### Adjusting pressure to set the density of Al2SbAs (P-4m2)

The aim was a density of 4.129 g/cm³ for Al2SbAs (P-4m2), with a tolerance of 0.010 g/cm³, reached by varying the pressure. All runs were done in UPET at the PET-OMat-S level. Runs were available for 0, 1, 2, 3 and 4 GPa, and only for these.

The run at 0 GPa came first and yielded 3.888 g/cm³.
It is known that pressure raises the density. With the value too low, 2 GPa was chosen next and gave 4.016 g/cm³.
The straight line through the last two points crossed the target at about 3.8 GPa. At 4 GPa, the nearest setting, the result was 4.132 g/cm³.
This result, 4.132 g/cm³ at 4 GPa, met the target, and the search stopped after three runs.

The runs described above are listed below in the order in which they were carried out.

```
pressure (GPa)  density (g/cm³)
0                         3.888
2                         4.016
4                         4.132
```